Which of 13 films with (100) faces has a surface energy of 1.51 J/m², within 0.05 J/m²? The surface energy is calculated with SevenNet-l3i5+D3(BJ) in SevenNet, one candidate at a time. Known from earlier calculations, the mean nearest-neighbour distance of each candidate is given in the following table.

| candidate | crystal structure | film | mean nearest-neighbour distance (Å) |
|---|---|---|---|
| RbTlO(100) | P4/nmm | 10.2 Å | 2.368 |
| MgZnCdO3(100) | P2_1/m | 16.4 Å | 2.107 |
| Ga2O3(100) | C2/m | 6.0 Å | 1.881 |
| SiO2(100) | rutile | 8.4 Å | 1.738 |
| Bi2SeO2(100) | I4/mmm | 3.9 Å | 2.305 |
| SiGeO4(100) | Pmn2_1 | 8.3 Å | 1.762 |
| MgPbO2(100) | P4/nmm | 4.8 Å | 2.059 |
| LiBeP(100) | P4/nmm | 9.0 Å | 2.256 |
| LaClO(100) | P4/nmm | 6.2 Å | 2.536 |
| ZrHfO4(100) | P2_1 | 15.1 Å | 2.064 |
| In3As2P(100) | C2 | 12.6 Å | 2.591 |
| Na3Ag2Cl5(100) | C2/m | 17.2 Å | 2.664 |
| MgZnF4(100) | Cmmm | 13.4 Å | 1.989 |

Among films with (100) faces, earlier results show that a larger mean nearest-neighbour distance mostly goes with a lower surface energy. We use this to choose the next candidate. We start with In3As2P(100). Its surface energy comes out as 0.72 J/m². That is too low, so the next candidate should have a smaller mean nearest-neighbour distance: LiBeP(100), with 2.256 Å. It gives 1.14 J/m². Drawing a straight line through the last two results gives a mean nearest-neighbour distance of about 1.961 Å. The closest remaining candidate is MgZnF4(100), at 1.989 Å, which gives 0.65 J/m². For MgZnF4(100), the value moved the wrong way. The mean nearest-neighbour distance alone does not decide the outcome, so we keep going. With the value below the target, SiO2(100) is chosen for its smaller mean nearest-neighbour distance of 1.738 Å. It yields 1.53 J/m². Since the result lies within the tolerance, the search is over and this crystal is the one sought.